### Screening crystals of three elements by Debye temperature

Goal of this workflow: among 14 crystals of three elements, find one whose Debye temperature is within 40.00 K of 360.02 K. The candidates are calculated one at a time in the unnamed code at the PBEsol level.

Earlier calculations give the volume per atom of all candidates, collected in the following table.

```
candidate	structure	volume per atom (Å³)
Ta2Al3Ni	R-3m	14.48
BaCu2S2	I4/mmm	18.27
Al2PtIr	P4/mmm	13.89
In2Cu2Au	P3m1	17.50
Ba4ClF7	Pm	20.19
CsPbI3	cubic perovskite	49.07
InAuSn2	P4/mmm	23.27
ZnSnO3	R32	11.39
CsCr2P2	I4/mmm	22.26
MoSiGe	F222	14.05
ZrTiGe	R3m	19.62
ScZnCu	Cmcm	15.65
Al5B3N8	Pm	8.68
Si7GeC8	Pm	10.52
```

In earlier results for crystals of three elements, the Debye temperature was mostly lower where the volume per atom was larger. We use that to pick the next candidate.

Our first calculation is for CsCr2P2, with a result of 278.53 K. Too low, so we pick a candidate with a smaller volume per atom. ZrTiGe has 19.62 Å³ and gives 290.33 K. The result is below the target. Next is In2Cu2Au, whose volume per atom is smaller at 17.50 Å³, and it comes out at 244.15 K. The rule of thumb did not hold for In2Cu2Au, whose result moved away from the target. So volume per atom alone does not decide it. We need to go up, so we try Al2PtIr, whose volume per atom of 13.89 Å³ is smaller. The calculation gives 366.32 K. Since the value is within the tolerance, this is the crystal the search was meant to find.